The following question is considered: at which biaxial strain in the (10-10) plane is a strain normal to the plane of 2.27 % obtained for TiCoO3 (R-3), within 0.20 %? It is answered by calculations with rigid-ion Morse in LAMMPS. The settings open to calculation are restricted to -3, -1.5, +1.5 and +3 %.

The search is begun at +3 %, where -1.74 % is obtained. Because the current result is too low and a crystal that is stretched in a plane usually gets thinner across it, the search proceeds to +1.5 %. The value found there is -0.93 %. From a straight line through the two most recent results, the target is expected at about -4.4 %. At -3 %, the closest setting available, 2.22 % is obtained. This value lies within the tolerance of the target, so the search is concluded after three runs.